Which of the crystals that contain selenium has the wanted formation energy

Using PET-MAD-S 1.6+D3(BJ) in UPET 0.3.1, we calculate the formation energy of candidates from a set of 12 crystals that contain selenium, one at a time, until one lies within 0.03 eV/atom of -0.60 eV/atom.

The table below lists the mean atomic mass of each candidate, which is already known.

```
candidate,structure,mean atomic mass (u)
Al2SeS,R3m,41.25
Bi2Sb2Te5Se,Cm,137.85
Na8Se3S,Pm-3m,37.74
In2HgSe4,I-4,106.59
AlIn7Se8,Cm,91.41
MgZn4Se2S3,R3m,53.99
Li3BiSe3,R3c,66.67
SbAsSeSI2,P2_1,93.59
W2MoSe2S4,Cm,83.31
ZnPb3SeS3,Pm,107.77
WMoTeSe3,Pmc2_1,107.38
TiSn3SeS7,P3m1,58.95
```

We can use a trend from earlier results here. For crystals that contain selenium, those with a higher mean atomic mass mostly also have a higher formation energy. Our first candidate, W2MoSe2S4, gives a formation energy of -0.91 eV/atom. That is too low, so we move to a crystal with a higher mean atomic mass: ZnPb3SeS3, at 107.77 u. It gives -0.62 eV/atom. With this result, the crystal we were after has been found.